Films that contain chlorine screened for a given ionisation energy

The question was which of 12 films that contain chlorine would give an ionisation energy of 4.96 eV, with a tolerance of 0.07 eV. Candidates were calculated one after the other with PBEsol in SIESTA 5.4.2. For each candidate, the band gap was available from previous calculations. These values are listed here.

| candidate | crystal structure | film | band gap (eV) |
|---|---|---|---|
| Si4Cl(111) | – | 13 Å, H-capped, Cl at the surface | 0.765 |
| K2Na3Cl5(100) | I4/mmm | 8.4 Å | 4.565 |
| Cs2SnBrCl5(100) | I4mm | 11.1 Å | 2.322 |
| Cs2TeCl6(111) | Fm-3m | 6.0 Å | 2.560 |
| CaCl2(010) | Pnnm | 12.8 Å | 5.245 |
| K4NaCl5(001) | I4/m | 9.2 Å | 5.341 |
| CdBiS2Cl(001) | Pnma | 12.5 Å | 0.968 |
| Sr2MgH5Cl(10-10) | – | 9 Å, Cl at the surface | 2.050 |
| Na2ClF(110) | P4/mmm | 10.6 Å | 5.245 |
| BaCl2(10-10) | P-62m | 20.7 Å | 4.718 |
| Li4BrCl3(11-20) | R-3m | 7.4 Å | 4.893 |
| KCl(110) | CsCl type | 10.6 Å | 4.722 |

For films that contain chlorine, earlier results had shown that the band gap and the ionisation energy mostly rose together, with a larger band gap giving a higher ionisation energy. We relied on this when choosing. We started with CaCl2(010), which gave 7.59 eV. Since the value was too high, the next candidate had a smaller band gap. This was CdBiS2Cl(001), with a band gap of 0.968 eV, and it gave 4.99 eV. This crystal met the requirement, and no further candidates were checked.